For MgCdSn2S4 (Cmmm), the aim is to find the pressure at which the lattice parameter c comes to 3.78 Å within 0.01 Å. Calculations with PET-OMAD-S, carried out in UPET, settle the matter. The calculations, however, can be carried out only at the settings 0, 2, 4, 6 and 8 GPa, and the answer must therefore be sought among these values.

Starting at 0 GPa, one obtains 3.91 Å.

It is known that pressure usually shortens the lattice parameters. With the current value too high, this fixes the side on which the search must continue, and the run with 4 GPa returned 3.84 Å.

Drawing a straight line through the last two points, one expects the target near 7.4 GPa. The run at 8 GPa, the nearest setting to this, yields 3.78 Å.

The result falls within the tolerance of the target, and the search is complete after three runs.